## Finding the biaxial strain in the (100) plane at which GaAl3N4 (I-42m) reaches a target band gap

At which biaxial strain in the (100) plane does the band gap of GaAl3N4 (I-42m) come to 3.02 eV, within 0.01 eV? This was determined from PBEsol calculations in Quantum ESPRESSO. Within this study, runs can be made at -4.5, -3, -1.5 and 0 % and at no other setting.

At 0 %, the initial calculation yields 3.28 eV. -3 % was tried next, because the first run, made at the end of the range of settings, gave a value that was too high and left candidates on one side only. It gave 3.10 eV.

At -4.5 %, the setting closest to the linear estimate of -4.3 %, the result is 3.02 eV. This lies within the tolerance, and the search for 3.02 eV ended after three runs.